For SiO2 (P3_221) we set out to find the biaxial strain in the (0001) plane at which its volume per atom reaches 14.042 Å³, within 0.020 Å³, by calculation with Tersoff in LAMMPS 22 Jul 2025. Our runs are restricted to 0, +1, +2 and +3 %, which means any answer must come from among these points.

At 0 %, the first calculation returned 13.738 Å³. The value obtained so far was too low, and since stretching a crystal usually gives it more volume, the search moved to +1 %, which gave 13.871 Å³. A straight line through the last two runs reaches the target at about +2.3 %. The nearest available setting is +2 %, and the run there gave 13.996 Å³. The last step went in the right direction but not far enough, so we continued further to +3 %, which gave 14.113 Å³. With the neighbouring settings +2 % and +3 % bracketing the target of 14.042 Å³ but neither result within the tolerance, the search concluded without success. Of the two, +2 % came nearest, at 13.996 Å³. Linear interpolation between them gives an estimate of about +2.4 %.